Out of 13 crystals that contain silicon, I looked for one with a minimum direct gap of 5.8 eV, within 0.2 eV. Each candidate was calculated in turn using PBEsol in ABINIT 10.8.3. Before these calculations, the structures were relaxed using a different method, PBE.

For each candidate, the known mean atomic mass is shown in the table below.

| candidate | structure | mean atomic mass (u) |
|---|---|---|
| SiGe2 | P3m1 | 57.8 |
| NiSi3P4 | I-42m | 33.4 |
| SiGe2SnO8 | Cmm2 | 35.0 |
| HfSi3O8 | P2/m | 32.6 |
| SiO2 | I-42d | 20.0 |
| Mg2SiO4 | spinel | 20.1 |
| SiC | wurtzite | 20.0 |
| K2BaSi4 | Ima2 | 46.8 |
| SiO2 | rutile | 20.0 |
| SiGe | wurtzite | 50.4 |
| Ag4SiCO6 | C2 | 47.3 |
| SiGe | Cm | 50.4 |
| SnSiO4 | Cmmm | 35.1 |

Previous results indicate that, for crystals that contain silicon, those with a higher mean atomic mass tend to have a smaller minimum direct gap. I used this to select the candidates.

1. I began with K2BaSi4, which gives 1.3 eV.
2. The value is below the target, so the next candidate has a lower mean atomic mass. This is SiO2 (I-42d) (20.0 u), which gives 5.7 eV.

As this falls within the tolerance, this crystal is the one sought, and no further crystals were examined.